# Selection among crystals with the cubic perovskite structure that contain oxygen by degree of spin polarisation near the Fermi level

Which of 8 crystals with the cubic perovskite structure that contain oxygen has a degree of spin polarisation near the Fermi level of 15 %, within 2 %? The degree of spin polarisation near the Fermi level is calculated with PBEsol in FLEUR, one candidate at a time. Structural relaxation preceded the calculations and was done with r2SCAN. The following table gives the known mean atomic mass of every candidate.

| candidate | mean atomic mass (u) |
|---|---|
| RuBiO3 | 71.61 |
| BiFeO3 | 62.56 |
| LaMnO3 | 48.37 |
| BaFeO3 | 48.23 |
| BaRuO3 | 57.28 |
| LaFeO3 | 48.55 |
| SrRuO3 | 47.34 |
| CrPbO3 | 61.44 |

Earlier results for crystals with the cubic perovskite structure that contain oxygen show that those with a higher mean atomic mass mostly have a higher degree of spin polarisation near the Fermi level. This guides the choice of candidates.

1. First, LaFeO3 is calculated, with a degree of spin polarisation near the Fermi level of 54 %.
2. The result is above the target. The next candidate should have a lower mean atomic mass, and SrRuO3 (mean atomic mass 47.34 u) gives 11 %.
3. The value is too low. Moving to a higher mean atomic mass, we calculate LaMnO3, whose mean atomic mass is 48.37 u, and obtain 26 %.
4. The last value is too high. Choosing a lower mean atomic mass leads to BaFeO3, with a mean atomic mass of 48.23 u, which gives 16 %.

This crystal is the one sought, and the search ends.